At what pressure does the lattice parameter a of BaCaZr2O6 (P4/mmm) reach 4.09 Å, to within 0.01 Å? We answer this with calculations using PET-OMat-S in UPET. The choice is restricted to 0, 3, 6 and 12 GPa, since these are the only settings at which a run can be made.

Starting at 0 GPa, we find 4.19 Å. So far the value is too high. Physics gives a clear hint here: pressure usually shortens the lattice parameters. Following that hint, we move to 3 GPa and obtain 4.16 Å.

By a straight-line estimate from the two latest runs, we need about 10.0 GPa. The closest setting is 12 GPa, which gives 4.09 Å. This is within the tolerance, and the search ends here after three runs.

For reference, every run from the steps above is collected in the following table, in the order in which it was made.

```json
[
  {"pressure (GPa)": 0, "a (Å)": 4.19},
  {"pressure (GPa)": 3, "a (Å)": 4.16},
  {"pressure (GPa)": 12, "a (Å)": 4.09}
]
```